Which of these 9 crystals of space group P4/nmm reaches a density of 3.7 g/cm³? A miss of up to 0.2 g/cm³ is allowed. We compute the density of one candidate after another, using optB88-vdW in CP2K.

The known values of mean atomic mass for the candidates are as follows.

```
candidate	mean atomic mass (u)
ZrSiTe	82.3
NaAgSe	69.9
BaIF	94.4
SrGeN2	47.1
BaGeCl4	58.6
BaBrF	78.7
PtSO	81.0
TiTaSi	85.6
BaClF	63.9
```

In crystals of space group P4/nmm, mean atomic mass and density mostly move together. Those with a higher mean atomic mass tend to have a higher density. We choose with this in mind.

NaAgSe comes first. Its density is 5.2 g/cm³.

This is above the target. Next comes BaGeCl4, whose mean atomic mass is lower: 58.6 u. It gives 3.6 g/cm³.

The search ends here. This crystal is the one.